The pressure at which the lattice parameter c of Ti2AlN (P6_3/mmc) equals 13.40 Å, to within 0.02 Å, is found by calculations in UPET 0.3.1 with PET-OMAD-S. Runs can be carried out at 0, 5, 10 and 15 GPa and at no other setting.

First run: 10 GPa, result 13.27 Å.
The value so far is too low. Since pressure usually shortens the lattice parameters, the next run uses 5 GPa. It gives 13.39 Å.
The deviation from the target 13.40 Å is within the tolerance. The search ends here.